Screening crystals of three elements for a target mean nearest-neighbour distance

The aim is to find, among 13 crystals of three elements, a crystal whose mean nearest-neighbour distance is 2.759 Å to within 0.030 Å. Candidates are calculated one after another using r2SCAN-L in VASP.

For all candidates, the mean atomic mass is available in advance, as follows.

```
candidate          mean atomic mass (u)
Ta2WMo3 (P4/mmm)                 138.93
TiNb2Si2 (P4/mbm)                 57.97
TaWMo4 (Cmmm)                    124.77
Ti3AlCu2 (P4/mmm)                 49.61
MgGeAs2 (I-42d)                   61.69
Ti2SiN (P6_3/mmc)                 34.46
MgGeP2 (I-42d)                    39.72
Ti2AlW (P4_2/mmc)                 76.64
GePbP2 (I-42d)                    85.44
Lu2CuO4 (I4/mmm)                  68.21
MgSc2O4 (R3m)                     25.46
AlWS4 (Cmmm)                      56.51
TaAlN (P4/nmm)                    73.98
```

Previous calculations on crystals of three elements show that a larger mean nearest-neighbour distance is mostly found together with a higher mean atomic mass. The next candidate is chosen with this in mind.

The search starts with AlWS4, and the result is 2.352 Å.

Being too low, the last result points to a higher mean atomic mass. TaWMo4, with 124.77 u, is calculated next and gives 2.748 Å.

The search concludes with TaWMo4, which gives 2.748 Å. In all, two runs were made.